The search covers 11 crystals of space group P4/mmm and seeks a density of 11.3 g/cm³, within 0.1 g/cm³. The density of each candidate is calculated separately with r2SCAN in VASP.

The table below lists each candidate together with its mean atomic mass, which is known beforehand.

| candidate | mean atomic mass (u) |
|---|---|
| Sr2InPO6 | 42 |
| TiInP2 | 56 |
| HfNbV2N4 | 54 |
| SrTa2SnO6 | 66 |
| TaNbP2 | 84 |
| Ni6PtSn | 83 |
| CaYFe2O5 | 36 |
| NbMoC2 | 53 |
| SnPbSe2 | 121 |
| GaCu | 67 |
| KNaCl2 | 33 |

The choice of candidates is guided by earlier results for crystals of space group P4/mmm, in which a higher mean atomic mass mostly coincides with a higher density.

The search starts with HfNbV2N4, whose density comes out as 8.6 g/cm³.

This result is too low, so the next candidate has a higher mean atomic mass: Ni6PtSn, with 83 u. It gives 11.3 g/cm³.

The crystal therefore meets the requirement, and no further candidate is examined.